# Finding a crystal with a wanted c-axis lattice thermal conductivity at 300 K among crystals of space group I-42d

Using UPET with PET-OMAD-S, the c-axis lattice thermal conductivity at 300 K is calculated for one candidate at a time, to find which of 9 crystals of space group I-42d has a value of 16.6 W/(m K), within 0.5 W/(m K).

The following table shows the Debye temperature of the candidates, which is known from earlier calculations.

```
candidate  elastic Debye temperature (K)
SiSe2                                215
In2BiAs                              173
GaAlP2                               446
CdGeAs2                              247
ZnGeAs2                              309
MgCdO2                               344
GaAgTe2                              183
NaPN2                                786
SiS2                                 298
```

For crystals of space group I-42d, previous calculations suggest that a higher Debye temperature usually goes together with a higher c-axis lattice thermal conductivity at 300 K. The search made use of this trend. For the first candidate, CdGeAs2, the calculated c-axis lattice thermal conductivity at 300 K is 5.7 W/(m K). Since the result is below the target, a crystal with a higher Debye temperature is chosen next. This is GaAlP2, whose Debye temperature is 446 K, and it gives 36.9 W/(m K). The last two results give a straight line. The target lies at a Debye temperature of about 317 K. Of the candidates left, ZnGeAs2 is closest (309 K). It gives 16.3 W/(m K). Since this lies within the tolerance, this crystal is the one being searched for.